Target elastic constant C44 within a set of crystals that contain cadmium

Using SevenNet with SevenNet-l3i5+D3(BJ), the elastic constant C44 is calculated for candidates from 9 crystals that contain cadmium, one at a time, until one reaches 18.4 GPa within 0.3 GPa.

Earlier calculations give the following values of formation energy for the candidates.

<table>
<tr><th>candidate</th><th>formation energy (eV/atom)</th></tr>
<tr><td>CdHgS2 (P3m1)</td><td>-0.4457</td></tr>
<tr><td>Zn3Cd2Te5 (R3m)</td><td>-0.3668</td></tr>
<tr><td>ZnCdSe2 (R3m)</td><td>-0.5900</td></tr>
<tr><td>Cd3Hg4Se3S4 (R3m)</td><td>-0.3742</td></tr>
<tr><td>HgCdSe2 (P6_3mc)</td><td>-0.3575</td></tr>
<tr><td>Cd3HgTe2Se2 (P3m1)</td><td>-0.3715</td></tr>
<tr><td>Li6CdBr8 (Fm-3m)</td><td>-1.6151</td></tr>
<tr><td>Zn2Cd5HgSe8 (P3m1)</td><td>-0.5104</td></tr>
<tr><td>MgCdSe2 (I-42d)</td><td>-0.8794</td></tr>
</table>

Previous results show a tendency, within crystals that contain cadmium, for a higher formation energy to go with a lower elastic constant C44. This informs the order in which candidates are examined.

Starting with Cd3HgTe2Se2 gives an elastic constant C44 of 9.5 GPa.

The result lies below the target. The next choice, Li6CdBr8, has a lower formation energy of -1.6151 eV/atom and gives 18.2 GPa.

This meets the target of 18.4 GPa to within tolerance, and the search among the crystals ends.